**Tuning the mean nearest-neighbour distance of NbWSe4 (P-6m2) by biaxial strain in the (0001) plane**

The target is a mean nearest-neighbour distance of 2.587 Å for NbWSe4 (P-6m2), with a tolerance of 0.001 Å. The setting varied is the biaxial strain in the (0001) plane. Each run uses PBE+D3(BJ) in GPAW. The set of possible settings was limited to 0, +1.2, +2.4 and +3.6 %.

The first run, at 0 %, gives 2.562 Å. The value obtained so far is too low. Since stretching a crystal usually moves its atoms apart, the search moves to +2.4 %. This run gives 2.578 Å. The last two runs suggest, on a straight line, a setting of about +3.8 %. The closest available choice is +3.6 %, which gives 2.587 Å. This value meets the target of 2.587 Å within the tolerance. The search is complete.

The following table repeats each run from the text above in sequence.

| strain (%) | mean nearest-neighbour distance (Å) |
|---|---|
| 0 | 2.562 |
| 2.4 | 2.578 |
| 3.6 | 2.587 |